**Searching crystals that contain selenium for a target density**

Which of 11 crystals that contain selenium has a density of 6.87 g/cm³, within 0.20 g/cm³? The density is calculated with PBE in GPAW for one candidate at a time. Below, each candidate is listed with its mean atomic mass, which is already known.

<table>
<tr><th>candidate</th><th>mean atomic mass (u)</th></tr>
<tr><td>Sn2Sb2Se5 (Cm)</td><td>97.31</td></tr>
<tr><td>Pb6Se5S (C2/m)</td><td>139.18</td></tr>
<tr><td>Y4P2SeS2 (P-42m)</td><td>62.30</td></tr>
<tr><td>CdPbSe2 (P-4m2)</td><td>119.39</td></tr>
<tr><td>FeSe (NiAs type)</td><td>67.41</td></tr>
<tr><td>Ag2As2Te2SeS3 (Cm)</td><td>79.59</td></tr>
<tr><td>CsSb2Se6 (Fd-3m)</td><td>94.47</td></tr>
<tr><td>Ge2Se6C (C222)</td><td>70.12</td></tr>
<tr><td>GaW4Se8 (F-43m)</td><td>110.53</td></tr>
<tr><td>SnPbSe2 (P4/nmm)</td><td>120.96</td></tr>
<tr><td>GePbSe4 (Cmmm)</td><td>99.29</td></tr>
</table>

Previous results for crystals that contain selenium show mean atomic mass and density rising mostly together, those with a higher mean atomic mass having a higher density. This guides the selection.

For CsSb2Se6, the first candidate, the calculated density is 4.52 g/cm³. Since the value is too low, SnPbSe2 is chosen next for its higher mean atomic mass of 120.96 u. It yields 6.97 g/cm³. With this result the search is complete after two runs, and this crystal is the one sought.